### Search over biaxial strain in the (010) plane for a target volume per atom in GeSn (C2/m)

We search for the biaxial strain in the (010) plane at which the volume per atom of GeSn (C2/m) reaches 21.3 Å³ within 0.1 Å³, computing each run with PBEsol in VASP. We restrict the calculations to the settings -3.6, -2.4, -1.2 and 0 %, since the setup admits no others.

Starting at −1.2 %, we find 22.2 Å³. So far the value is too high. We know that stretching a crystal usually gives it more volume. The next run therefore uses −2.4 % and returns 21.7 Å³.

Drawing a straight line through the last two results, we expect the target at about −3.4 %. The run at −3.6 %, the nearest setting, yields 21.3 Å³. This is close enough to the target of 21.3 Å³, and the protocol ends after three runs.